# CoNi5 (C2/m): matching a target volume per atom through the biaxial strain in the (001) plane

Our goal was a volume per atom of 10.904 Å³, within 0.030 Å³, for CoNi5 (C2/m). The question was which biaxial strain in the (001) plane gave this, and we found out by calculation with PET-OMat-S in UPET. We restricted ourselves to -2, -1, 0, +1 and +2 %, because no calculations could be carried out at any other setting.

At 0 %, the first calculation gave 10.769 Å³. At this point the value was too low. We knew that stretching a crystal usually gives it more volume, so we chose +1 % as the next setting, on the side that this pointed to. It gave 10.924 Å³. Since this was close enough to the target of 10.904 Å³, no further runs were needed. If we interpolated between our runs, exactly 10.904 Å³ would come at about +0.87 %.